**Search over biaxial strain in the (001) plane for a given density of NbMo (Cmmm)**

For NbMo (Cmmm), we look for the biaxial strain in the (001) plane at which the density equals 10.09 g/cm³ within a tolerance of 0.01 g/cm³. The answer is found by running LDA calculations in VASP at several settings. Runs can be carried out at -3, -2, -1 and 0 % and at no other settings.

A first calculation at 0 % returns 9.80 g/cm³. The result up to here was too low. Given that stretching a crystal usually lowers its density, the appropriate next setting was -2 %, and it gave 10.00 g/cm³. A straight line through the last two runs reaches the target at about -2.9 %. The nearest available setting is -3 %, and the run there gives 10.08 g/cm³. As this lies within the tolerance of the target, the search ended at this point.

The runs described above are summarised in the table that follows, listed in the order in which they were run.

```
strain (%)  density (g/cm³)
0                      9.80
-2                    10.00
-3                    10.08
```